The goal is a lattice parameter c of 7.8911 Å for TaCr2 (P6_3/mmc), within 0.0100 Å. We look for the pressure that gives it. The runs use SevenNet-l3i5 in SevenNet 0.13.0. There are runs at 0, 5, 10, 15 and 20 GPa. Those are the only settings we can use.

First try: 0 GPa. That gives 8.0611 Å. Right now we are too high. From physics, pressure usually shortens the lattice parameters. So the next run should use 10 GPa. That run gives 7.9468 Å.

Draw a straight line through the last two runs. It hits the target at about 14.9 GPa. The nearest setting we can use is 15 GPa, and it gives 7.8974 Å. This is close enough to 7.8911 Å. We are done, after three runs.